At which strain along [001] under uniaxial stress does the density of Ta3VC4 (Pm-3m) come to 12.203 g/cm³, within 0.010 g/cm³? We find out with PET-OMat-S in UPET 0.3.1. Only a fixed set of settings is available: -0.8, 0, +0.8 and +1.6 %.

We begin with 0 %. This gives 12.335 g/cm³.

Our current result is too high. Because stretching a crystal usually lowers its density, we choose +0.8 % next. That run gives 12.273 g/cm³.

The last two runs give a linear estimate of about +1.70 %. We choose +1.6 %, the closest setting, and find 12.209 g/cm³.

The result is within the tolerance, so no further run is needed.

Here are all the runs in order.

| strain (%) | density (g/cm³) |
|---|---|
| 0 | 12.335 |
| 0.8 | 12.273 |
| 1.6 | 12.209 |